I want to know at what biaxial strain in the (001) plane the minimum direct gap of SiO2 (C222_1) comes to 5.59 eV, within 0.01 eV, and I determine this from PBE calculations run in VASP 6.6.1. The settings open to me are -2.4, -1.2, 0, +1.2 and +2.4 %. Nothing in between can be run.

Starting point: 0 %, with a result of 5.54 eV. This is below the target, but one run alone does not show the trend. The second run, at +1.2 %, gives 5.49 eV. A straight line through the last two runs reaches the target at about −1.2 %. The nearest available setting is −1.2 %, which gives 5.59 eV. That is within tolerance, so I stopped there.